Our goal is a crystal with a band gap of 1.2 eV, allowing 0.2 eV either way. There are 10 crystals of two elements to choose from, and each calculation, done with r2SCAN+SOC in the unnamed code, covers one of them.

We already know the mean atomic mass of every candidate, as listed below.

| candidate | mean atomic mass (u) |
|---|---|
| K2Te (antifluorite) | 68.60 |
| TaS2 (P6_3/mmc) | 81.69 |
| MgTe (rock salt) | 75.95 |
| InI (Cmcm) | 120.86 |
| GeO2 (rutile) | 34.88 |
| ZrO2 (C2/m) | 41.07 |
| CaSb2 (P2_1/m) | 94.53 |
| LiI (rock salt) | 66.92 |
| BaS3 (P-42_1m) | 58.38 |
| Sb2Te3 (tetradymite) | 125.26 |

Among crystals of two elements, a higher mean atomic mass has mostly gone with a smaller band gap in earlier results, which tells us where to look.

Our first calculation is for K2Te, and it gives a band gap of 2.4 eV.

Too high a result points to a higher mean atomic mass, and TaS2, at 81.69 u, is calculated next, yielding 0.0 eV.

Drawing a straight line through the last two points, we expect the target near a mean atomic mass of 75.14 u. The closest candidate left is MgTe, at 75.95 u. Its result is 0.7 eV.

The search ends without finding a suitable crystal. By our rule and the values computed so far, the mean atomic mass should lie between 68.60 u and 75.95 u, yet none of the remaining candidates falls there. The closest result was for MgTe, which gave 0.7 eV.